## Which of the crystals of three elements has the wanted heat capacity at 300 K

Which of 13 crystals of three elements has a heat capacity at 300 K of 19.3 J/(K·mol of atoms), within 0.2 J/(K·mol of atoms)? We answer this by calculating the heat capacity at 300 K with PBEsol in VASP 6.6.1, one candidate after the other.

The following table gives the volume per atom for each candidate, as obtained in earlier calculations.

```
candidate          volume per atom (Å³)
Ti2MoB6 (R-3m)                      8.4
ScInN2 (R3m)                       14.8
Al4P3N (P-43m)                     17.4
Sc3Au2Rh (P-3m1)                   18.1
NaSnN (P6_3mc)                     17.3
InAsO4 (I4_1/a)                    10.9
LiCu2Ge (Heusler)                  12.3
Ga2InSb3 (Imm2)                    30.5
Co2NiSi3 (P4/mmm)                  10.6
ZrTi3N4 (Pm-3m)                    10.1
Ga2BSb3 (P3m1)                     24.9
Be3HgS4 (P-43m)                    16.7
Y3ScSb4 (Pm-3m)                    27.7
```

Among crystals of three elements, a larger volume per atom has mostly gone with a higher heat capacity at 300 K in earlier results, and the search uses this to choose the next candidate.

For the first candidate, Be3HgS4, the calculation gives 20.2 J/(K·mol of atoms).

The result is above the target. We move to a crystal with a smaller volume per atom, ScInN2 at 14.8 Å³, and obtain 19.2 J/(K·mol of atoms).

This is the crystal the search was looking for.